### Finding the share of Se replaced by S that gives Bi4TeSe5 (C2/m) a chosen mean nearest-neighbour distance

Let us ask at what share of Se replaced by S the mean nearest-neighbour distance of Bi4TeSe5 (C2/m) equals 2.803 Å, allowing a tolerance of 0.005 Å. The answer comes from calculations with PBE+D3(BJ), made in VASP. For this question the available settings are 0, 40, 60, 80 and 100 %, and the answer must be drawn from among them.

At 0 %, the starting point, the result is 2.922 Å. The first run used a setting at one end of the available range, and its value came out too high. Only the settings on one side of it therefore remain, and the next is 60 %, which gives 2.852 Å.

We moved the right way, though not far enough, and so continue to 80 %, which yields 2.814 Å. This is closer, but not yet close enough. Going further in the same direction, to 100 %, we obtain 2.801 Å. This lies within the tolerance of the target, so the search ends after four runs.

For reference, the runs are gathered below in the sequence in which they were performed.

```
share replaced (%)  mean nearest-neighbour distance (Å)
0                                                 2.922
60                                                2.852
80                                                2.814
100                                               2.801
```